This report tracks a search for the biaxial strain in the (001) plane that brings the volume per atom of SiGe5Sn4 (Imm2) to 29.29 Å³ within 0.07 Å³, using PBE in the unnamed plane-wave code. Only the settings -1.5, 0, +1.5 and +3 % are available for runs.

We start at -1.5 % and obtain 27.88 Å³. It is known that stretching a crystal usually gives it more volume. With the value too low, the next setting is +1.5 %, and it gives 28.85 Å³. A straight line through the last two runs reaches the target at about +2.9 %. The nearest available setting, +3 %, gives 29.32 Å³. The result meets the target of 29.29 Å³ within tolerance, and the search is complete.